This section follows a search for the biaxial strain in the (110) plane that gives V3Mn3Ga2N2 (P-4m2) a maximum atomic spin moment of 2.13 μB, within 0.01 μB, the maximum atomic spin moment being calculated with PBE in VASP 6.6.1. Only the settings -1.5, -1, -0.5 and 0 % are open to calculation, which means that the value in question has to be located within this fixed set.

A first calculation at 0 % yields 2.16 μB. The search began at an end of the available settings, where the result proved too high. With every remaining option on the opposite side, the natural next step was -0.5 %, and it produced 2.12 μB.

With this value inside the tolerance, the search comes to an end. An interpolation between the runs places the point of exactly 2.13 μB at about -0.375 %.